We searched 11 crystals that contain oxygen for a minimum direct gap of 5.95 eV within 0.09 eV, calculating one candidate at a time with G0W0@PBE in VASP. Relaxation of the structures was done earlier with PBEsol. Candidates and their mean atomic mass, known beforehand:

```
candidate,mean atomic mass (u)
Ba2ZrHfO6 (Fm-3m),64.0
MgSnO3 (R3c),38.2
Li5TaO5 (C2/m),26.9
CaHfO3 (cubic perovskite),53.3
LiCoSeO (R3m),40.2
La2AlGaO6 (P4/mmm),47.1
KSrGeO3F (P-6m2),38.0
MgZnGe2O6 (R3),33.1
ZnSiO3 (R32),28.3
MgCO3 (R-3c),16.9
MgZnO2 (I-42d),30.4
```

Following earlier results for crystals that contain oxygen, in which a higher mean atomic mass mostly came with a smaller minimum direct gap, the choice is made accordingly. Starting with MgZnGe2O6, the minimum direct gap comes out as 5.19 eV. Below the target, hence ZnSiO3 next, whose mean atomic mass of 28.3 u is lower. Result: 5.99 eV. That matches 5.95 eV within tolerance, and this crystal is the one looked for, found after two runs.